The task: find the strain along [1-100] under uniaxial stress at which the density of Zr6FeTe2 (P-62m) comes to 7.36 g/cm³, within 0.01 g/cm³. The runs use PET-OMat-S in UPET. We may pick from -3, -1.5, 0, +1.5 and +3 %. No other setting can be run.

Run one is at 0 %. It yields 7.44 g/cm³. We know that stretching a crystal usually lowers its density. The current value is too high. This points to +1.5 % as the next setting. The result is 7.40 g/cm³. The linear estimate from the last two runs is +3.0 %. Nearest to that is +3 %, which gives 7.36 g/cm³. It meets the tolerance. In total the search took three runs.